Screening crystals that contain hafnium for a target effective hole mass

This search covers 12 crystals that contain hafnium. It seeks an effective hole mass of 0.74 mₑ (tolerance 0.10 mₑ) and calculates it with PBEsol in GPAW 26.7.0 for one candidate at a time. The structures used here were relaxed with PBE in advance. Known band gap of the candidates, from earlier calculations, is listed below.

| candidate | structure | band gap (eV) |
|---|---|---|
| Hf4SiGeSn2O16 | Pmmm | 1.83 |
| Sr2ZrHfO6 | I4/m | 3.74 |
| Li8HfO6 | R-3 | 5.31 |
| ZrHfSnO6 | P3m1 | 2.41 |
| HfAg4SnPb2Se8 | C2 | 0.64 |
| HfTiS4 | Pc | 0.50 |
| HfSiGe2N4O2 | P1 | 2.75 |
| HfSi2SnO8 | Cm | 2.57 |
| HfAg4S4 | I-42m | 0.92 |
| HfSiC2 | P6_3mc | 0.99 |
| BaHfAl2O6 | R32 | 3.09 |
| Zr2HfTiS8 | P-4m2 | 0.30 |

Earlier results show a pattern for crystals that contain hafnium. Those with a larger band gap mostly also have a larger effective hole mass, which guides the next pick.

For HfAg4S4, the first candidate, the result is 1.95 mₑ. The result exceeds the target, so the search moves to a smaller band gap: Zr2HfTiS8 (0.30 eV) yields 0.27 mₑ. A linear estimate gives a band gap of about 0.47 eV. The closest remaining candidate is HfTiS4, at 0.50 eV, with 0.35 mₑ. Below the target. A larger band gap is tried with HfAg4SnPb2Se8 (0.64 eV), which gives 0.73 mₑ. That matches the target of 0.74 mₑ, so this is the crystal sought. The search ends after four runs.